Sought is a crystal among 14 crystals that contain selenium whose formation energy is −0.26 eV/atom (within 0.03 eV/atom). Candidates are calculated one after the other with revPBE+D3(BJ), using CP2K. For reference, mean nearest-neighbour distance is listed below for all candidates, taken from calculations made earlier.

```json
[
  {"candidate": "K5NaSe3", "structure": "P-62m", "mean nearest-neighbour distance (Å)": 3.069},
  {"candidate": "CdHgSeS", "structure": "R3m", "mean nearest-neighbour distance (Å)": 2.566},
  {"candidate": "AgTeSe2", "structure": "I4/mmm", "mean nearest-neighbour distance (Å)": 2.818},
  {"candidate": "GaInSe2", "structure": "P-6m2", "mean nearest-neighbour distance (Å)": 2.554},
  {"candidate": "Li3InSe2", "structure": "Cmme", "mean nearest-neighbour distance (Å)": 2.467},
  {"candidate": "In2Se3", "structure": "Imm2", "mean nearest-neighbour distance (Å)": 2.579},
  {"candidate": "Cd2HgTe2Se", "structure": "I-4m2", "mean nearest-neighbour distance (Å)": 2.738},
  {"candidate": "Zn5CdSeS5", "structure": "P3m1", "mean nearest-neighbour distance (Å)": 2.344},
  {"candidate": "Zn2Cd3SeS4", "structure": "R3m", "mean nearest-neighbour distance (Å)": 2.441},
  {"candidate": "AlGaIn2Se6", "structure": "P-6m2", "mean nearest-neighbour distance (Å)": 2.559},
  {"candidate": "HgSe", "structure": "wurtzite", "mean nearest-neighbour distance (Å)": 2.670},
  {"candidate": "Mg5TeSe4", "structure": "I-4m2", "mean nearest-neighbour distance (Å)": 2.587},
  {"candidate": "LiGaSe2", "structure": "Ima2", "mean nearest-neighbour distance (Å)": 2.379},
  {"candidate": "Cd2HgSe2S", "structure": "I-4m2", "mean nearest-neighbour distance (Å)": 2.596}
]
```

The candidates were chosen with the help of a trend seen in earlier results for crystals that contain selenium: where the mean nearest-neighbour distance is larger, the formation energy is mostly higher as well. The search is started with Cd2HgSe2S. Its formation energy is found to be −0.46 eV/atom. The value lies below the target, and a candidate with a larger mean nearest-neighbour distance is taken: Cd2HgTe2Se (2.738 Å), which gives −0.35 eV/atom. Fitting a straight line to the last two results gives a mean nearest-neighbour distance of about 2.854 Å. So AgTeSe2 is next, at 2.818 Å. Its result is −0.03 eV/atom. Search outcome: no match. According to the guiding rule and the values computed so far, the wanted crystal should have a mean nearest-neighbour distance in the range 2.738 Å to 2.818 Å. No candidate left untested falls within this range. The closest value, −0.35 eV/atom, was given by Cd2HgTe2Se.